# Selecting from crystals of space group R3m that contain nitrogen a crystal with a wanted lattice parameter c

Find, among 9 crystals of space group R3m that contain nitrogen, one with a lattice parameter c of 15.45 Å within 0.10 Å. Each candidate is calculated in turn with PBE in ABINIT. The table below lists the mean atomic mass of each candidate, known in advance.

```
candidate  mean atomic mass (u)
GaInN2                     53.1
GaInAsN                    68.4
B2PN                       16.7
InBN2                      38.4
ScInN2                     46.9
Al2PN                      24.7
AlGaPN                     35.4
ScBN2                      20.9
AlBN2                      16.5
```

Guide: in earlier results for crystals of space group R3m that contain nitrogen, the lattice parameter c is mostly larger where the mean atomic mass is higher.

1. The search begins with AlGaPN, giving 17.54 Å.
2. To bring the value down, we choose a lower mean atomic mass. B2PN has 16.7 u and gives 14.47 Å.
3. The last two results, on a straight line, meet the target at a mean atomic mass of about 22.7 u. Nearest among those left: ScBN2, 20.9 u, giving 15.40 Å.

The search ends here: this crystal is the one sought, after three runs.